# Finding the biaxial strain in the (0001) plane that gives CaLiAlF6 (P-31c) a chosen minimum direct gap

The question here is at which biaxial strain in the (0001) plane the minimum direct gap of CaLiAlF6 (P-31c) reaches 7.879 eV, to within 0.009 eV. We answer it with PBEsol calculations in VASP 6.6.1. The available settings are -1.5, -0.75, 0, +0.75 and +1.5 %. Any answer therefore has to be one of these values.

A first run at 0 % returns 7.800 eV. The result lies below the target, but from a single run the right direction is unknown. A run at −0.75 % gives 7.841 eV. Assuming the result changes linearly through the last two runs, the target lies at about −1.45 %. Using the nearest possible setting, −1.5 %, we obtain 7.875 eV. This meets the target within the tolerance, and the search stops here. All together, three runs were made.